# Finding the strain along [1-100] under uniaxial stress that gives Ga5In2P7 (R3m) a chosen volume per atom

At which strain along [1-100] under uniaxial stress does the volume per atom of Ga5In2P7 (R3m) reach 22.1 Å³, within 0.1 Å³? This section answers the question with PBEsol calculations in VASP 6.6.1. The runs can only be made at the following settings: 0, +1.5, +3 and +4.5 %.

The first run, at 0 %, gives 21.6 Å³. To correct a value that is too low, we use the fact that stretching a crystal usually gives it more volume. This leads to +1.5 %, and the run gives 21.7 Å³. The value moved toward the target, though not far enough. So we continue to +4.5 %, which gives 22.1 Å³. This is within the tolerance, so the search ends after three runs.

The following table shows each of the runs described above, in chronological order.

<table>
<tr><th>strain (%)</th><th>volume per atom (Å³)</th></tr>
<tr><td>0</td><td>21.6</td></tr>
<tr><td>1.5</td><td>21.7</td></tr>
<tr><td>4.5</td><td>22.1</td></tr>
</table>